Finding the biaxial strain in the (0001) plane that gives PbTe (NiAs type) a set density

We calculate the density of PbTe (NiAs type) with PBE in VASP at several values of the biaxial strain in the (0001) plane until it equals 8.14 g/cm³ within 0.02 g/cm³. The calculations can be run at -4.5, -3, -1.5 and 0 % and at no other setting.

The first run, at −1.5 %, gives 7.85 g/cm³.

The current value is too low. As stretching a crystal usually lowers its density, −4.5 % is the setting to try next. It gives 8.14 g/cm³. This matches 8.14 g/cm³ within the tolerance. The search ends after two runs.